## Solving for the biaxial strain in the (11-20) plane at which AlGa2P2N (P3m1) reaches a target volume per atom

At which biaxial strain in the (11-20) plane does the volume per atom of AlGa2P2N (P3m1) come to 16.96 Å³, within 0.02 Å³? We answer this with PBEsol calculations in VASP 6.6.1. Only the following settings can be computed: -1.5, -1, -0.5 and 0 %.

A run at 0 % comes first. It returns 17.06 Å³. The value so far is too high. We know that stretching a crystal usually gives it more volume. The next setting is therefore -1 %. It gives 16.85 Å³.

A straight line through the last two runs reaches the target at about -0.48 %. The nearest available setting is -0.5 %. It gives 16.96 Å³. The target of 16.96 Å³ is met within the tolerance. The search stops here.